This memo tracks a search through 14 films with (0001) faces for a surface energy of 0.70 J/m², within 0.08 J/m². Each candidate is run separately with PET-OMat-S in UPET 0.3.1.

Earlier calculations give the following mean nearest-neighbour distance for each candidate.

| candidate | crystal structure | film | mean nearest-neighbour distance (Å) |
|---|---|---|---|
| CrSi2(0001) | P6_222 | 8.5 Å | 2.42 |
| TiPd3(0001) | P6_3/mmc | 4.5 Å | 2.56 |
| Fe2Ni9Pt(0001) | P-3m1 | 12.4 Å | 2.50 |
| Te(0001) | P3_121 | 4.0 Å | 2.61 |
| Li2MgPb(0001) | P6_3/mmc | 8.6 Å | 2.87 |
| FeCo2(0001) | P-3m1 | 12.3 Å | 2.48 |
| LiAg2(0001) | P-3m1 | 6.9 Å | 2.73 |
| Zr3CN(0001) | R-3 | 10.5 Å | 2.21 |
| Fe3Sn(0001) | P6_3/mmc | 6.4 Å | 2.54 |
| Ir2Ru(0001) | CdI2 type | 6.7 Å | 2.64 |
| ZrFe6Ge4(0001) | R-3m | 19.7 Å | 2.51 |
| Gd2O3(0001) | P-3m1 | 17.5 Å | 2.33 |
| VSi2(0001) | P6_422 | 4.2 Å | 2.45 |
| Ga(0001) | R-3m | 18.4 Å | 2.65 |

The choice is guided by earlier results for films with (0001) faces, where a larger mean nearest-neighbour distance usually came with a lower surface energy.

We start with Fe3Sn(0001). Its surface energy is 1.46 J/m².

The result is above target, so a larger mean nearest-neighbour distance is called for. LiAg2(0001) has 2.73 Å and comes out at 0.53 J/m².

A linear estimate from the last two points lands at about 2.70 Å for mean nearest-neighbour distance. The closest remaining candidate is Ga(0001) (2.65 Å), which gives 0.67 J/m².

This crystal fits the requirement, which wraps up the search after three runs.